## Reaching a target volume per atom for NiAs2 (Pnnm) by adjusting the biaxial strain in the (001) plane

Our task concerns NiAs2 (Pnnm). We look for the biaxial strain in the (001) plane at which its volume per atom is 16.24 Å³, within 0.02 Å³. The calculations use r2SCAN+rVV10 and run in VASP. Only the following settings can be chosen for a run: 0, +0.75, +1.5 and +2.25 %.

First we try +1.5 %. We obtain 16.37 Å³. The current value is too high. Here the physics helps, since stretching a crystal usually gives it more volume. The next setting is therefore 0 %. It gives 16.13 Å³. Draw a straight line through the last two runs. It reaches the target at about +0.69 %. The nearest available setting is +0.75 %, which gives 16.24 Å³. The result is close enough to the target of 16.24 Å³. We can stop the search now.